We want to find the biaxial strain in the (100) plane at which the mean nearest-neighbour distance of Nb3V2N5 (Amm2) reaches 2.1670 Å, within 0.0010 Å. To answer this, we run calculations with PET-OMat-S in UPET. We can only run the calculations at -1, 0, +1 and +2 %.

At 0 %, our first run yields 2.1568 Å.

So far the result is too low. We know that stretching a crystal usually moves its atoms apart. This points to +1 %, which yields 2.1665 Å. The result falls within the tolerance, so no further run is needed.